Consider Cs2GaAgCl6 (P4/mmm). Calculations with PBEsol in VASP are used to find the pressure at which its change in volume per atom equals −8.4 %, to within 0.4 %. We are restricted to the settings 1, 2, 3 and 4 GPa, and no other runs can be performed.

Our first run is made at 3 GPa, and it gives −7.6 %. The value is above the target. Since one run alone does not show the direction, we try 1 GPa next and obtain −3.1 %. Since the value moved away from the target, we go to 4 GPa on the other side instead and find −9.4 %. The target of −8.4 % falls between the results for 3 GPa and 4 GPa, two neighbouring settings, and neither of these results lies within the tolerance. The nearer is 3 GPa, at −7.6 %. If the result changed linearly between the two settings, the target would be reached at about 3.4 GPa.